### Finding a desired effective electron mass among crystals of three elements

We search 9 crystals of three elements for an effective electron mass of 0.42 mₑ. The tolerance is 0.02 mₑ. Candidates are calculated one after the other with PBE in the unnamed code.

The table lists the band gap of each candidate, taken from earlier calculations.

| candidate | band gap (eV) |
|---|---|
| Mg4Bi2O9 (P-3c1) | 1.170 |
| TaAgO3 (Fd-3m) | 0.960 |
| Ge2CO6 (C222) | 3.205 |
| AlGa5As6 (R3) | 0.390 |
| AlPO4 (I-4) | 5.665 |
| HfSi7C8 (R3m) | 1.097 |
| GePbCl4 (Pmn2_1) | 2.827 |
| LiYTe2 (R3m) | 1.541 |
| Ag2SnF6 (P-31m) | 1.227 |

The choice follows a trend from earlier results for crystals of three elements: where the band gap is larger, the effective electron mass is mostly larger. First, Ag2SnF6: the effective electron mass is 0.47 mₑ. Too high, so a crystal with a smaller band gap is tried: HfSi7C8, at 1.097 eV, which gives 0.52 mₑ. The result for HfSi7C8 moved away from the target, against the rule of thumb. So band gap is not all that counts. The search goes on. Since the value is too high, we try TaAgO3. Its band gap of 0.960 eV is smaller. The result is 0.41 mₑ. The tolerance is met. The search is complete after three runs.